## How to screen crystals that contain gallium for a target minimum optical phonon frequency

In this example, the question is which of 13 crystals that contain gallium has a minimum optical phonon frequency of 51.57 cm⁻¹, within 2.00 cm⁻¹. We calculate the minimum optical phonon frequency for one candidate at a time, using PET-OMAD-S in UPET.

The table below collects the bulk modulus for all candidates, known from earlier calculations.

| candidate | structure | bulk modulus (GPa) |
|---|---|---|
| Ga4SbAsP2 | Cm | 65.72 |
| Ga2InBiSb2 | P3m1 | 42.68 |
| Ga4As3N | P-43m | 81.96 |
| HfGaPd2 | Heusler | 158.36 |
| Ga2SbAs | P3m1 | 51.86 |
| GaIn3As3N | Pm | 66.77 |
| AlGa6As5N2 | Cm | 79.92 |
| SrGa2Ag3 | P6/mmm | 66.69 |
| Ga2PN | P3m1 | 108.48 |
| Y2Sc3GaN6 | R3 | 147.01 |
| Ga2InSb2As | I-4m2 | 49.31 |
| GaCN2 | P6_3/mmc | 73.08 |
| Ga6As | R-3m | 43.62 |

Among crystals that contain gallium, those with a higher bulk modulus have mostly shown a higher minimum optical phonon frequency in earlier results. That rule guides the choice here.

1. We begin with Ga4As3N. Its calculated minimum optical phonon frequency is 85.87 cm⁻¹.
2. That is too high, so next is a crystal with a lower bulk modulus: Ga2InBiSb2, at 42.68 GPa. It gives 30.09 cm⁻¹.
3. Next, we draw a straight line through the last two results. It meets the target near a bulk modulus of 57.81 GPa, so we take Ga2SbAs, the closest remaining candidate at 51.86 GPa, and get 46.17 cm⁻¹.
4. This is too low, so a crystal with a higher bulk modulus is taken next: Ga4SbAsP2, with 65.72 GPa. It gives 52.99 cm⁻¹.

That value is close enough to the target of 51.57 cm⁻¹, and this crystal is the one the search was after. It took four runs.